The aim was to find, among 11 crystals with the cubic perovskite structure, one whose elastic constant C12 is 110.3 GPa to within 4.0 GPa. I used PBE in VASP and calculated one candidate at a time. For each candidate, the mean nearest-neighbour distance is already known from earlier calculations. I collect these values in the following table.

```
candidate  mean nearest-neighbour distance (Å)
CsPbI3                                    3.47
CsPbCl3                                   3.09
NaMnF3                                    2.27
TaCdO3                                    2.18
CsPbF3                                    2.65
RbSnBr3                                   3.18
SrTaO3                                    2.20
CaSiO3                                    1.95
CsPbBr3                                   3.24
CsSrI3                                    3.51
PbZrO3                                    2.27
```

For crystals with the cubic perovskite structure, earlier results indicate that a larger mean nearest-neighbour distance mostly goes with a smaller value of elastic constant C12, and I chose the candidates with this in mind.

A first run for CaSiO3 gives 152.1 GPa. Too high, so I looked for a larger mean nearest-neighbour distance and took PbZrO3 (2.27 Å). The result is 87.3 GPa. The linear estimate from the last two results is a mean nearest-neighbour distance of about 2.16 Å. Among the remaining crystals, TaCdO3 with 2.18 Å is nearest, and its result is 109.5 GPa. This is the crystal sought, with a value that matches 110.3 GPa within the tolerance.